Which of 11 crystals that contain calcium has an electronic permittivity of 5.7, within 0.2? The electronic permittivity is calculated with PBEsol in the unnamed plane-wave code, one candidate at a time.

The following table lists the minimum direct gap for every candidate, taken from earlier calculations.

```
candidate,minimum direct gap (eV)
CaTiO3 (P4mm),2.865
CaLa2S4 (I-42d),2.029
CaIn2O4 (spinel),2.082
CaMgSi2O6 (C2/c),5.072
CaIn2Te4 (I-4),1.349
BaCaZr2O6 (I-42m),3.740
Ca2LaTaO6 (C2/m),3.618
CaMg2ZnCd2S6 (Cm),2.071
CaPbO3 (R-3),1.814
CaV2O6 (C2/m),2.869
Ca2MgS3 (Cc),3.487
```

The search is guided by a trend seen in earlier results for crystals that contain calcium: where the minimum direct gap is larger, the electronic permittivity is mostly lower.

1. The calculation for CaV2O6 comes first and yields 3.9.
2. To raise the result, a crystal with a smaller minimum direct gap is taken: CaPbO3 (1.814 eV). Its result is 4.9.
3. The result is too low. A crystal with a smaller minimum direct gap follows, CaIn2Te4 at 1.349 eV, and gives 9.2.

The search ends without a match. From the results so far and the rule that guided the search, the wanted crystal should have a minimum direct gap between 1.349 eV and 1.814 eV, yet no untried candidate falls in that range. The closest result was 4.9, for CaPbO3.